Find the biaxial strain in the (100) plane for which the band gap of ScAl3O6 (Cm) is 5.295 eV, to within 0.006 eV. The band gap comes from mBJ calculations in VASP 6.6.1. Structure relaxation was done separately, with r2SCAN. The available settings are 0, +1.2, +2.4 and +3.6 %. There are no runs at any other setting.

The first run is at 0 % and gives 5.410 eV.

Too high at an extreme setting means the search can only move one way. The next run uses +1.2 % and returns 5.372 eV.

On a straight line through the last two results, the target sits at about +3.6 %. At +3.6 %, the nearest setting, we get 5.293 eV.

That meets the target of 5.295 eV within the tolerance, which ends the search.

Here are all the runs from above, in the order they were done.

```
strain (%)  band gap (eV)
0                   5.410
1.2                 5.372
3.6                 5.293
```